# Finding the biaxial strain in the (001) plane that gives TaAs (I4_1md) a chosen volume per atom

At which biaxial strain in the (001) plane does the volume per atom of TaAs (I4_1md) come to 17.60 Å³, within 0.02 Å³? Calculations with PBE in CP2K give the answer. Results can be looked up for the settings -1, -0.5, 0, +0.5 and +1 %, but not for any intermediate setting.

A first calculation at +1 % yields 17.78 Å³.

We know that stretching a crystal usually gives it more volume. With the value too high, the next run uses 0 % and gives 17.61 Å³.

This meets the target within the tolerance. In total the search took two runs.